## Biaxial strain in the plane normal to [001] as a control on the shortest interatomic distance of SrTiO3 (cubic perovskite)

The task is to find the biaxial strain in the plane normal to [001] at which SrTiO3 (cubic perovskite) has a shortest interatomic distance of 1.927 Å, to within 0.002 Å. The calculations use PBEsol in the unnamed code. The choice of settings is limited to 0, +0.6, +1.2, +1.8 and +3 %.

The first run, at +3 %, gives 1.914 Å.

The first result, taken at an end of the range, was too low. This leaves only one direction open. Running with +1.8 % gives 1.926 Å.

The deviation from the target of 1.927 Å is within the tolerance, so no further runs are needed.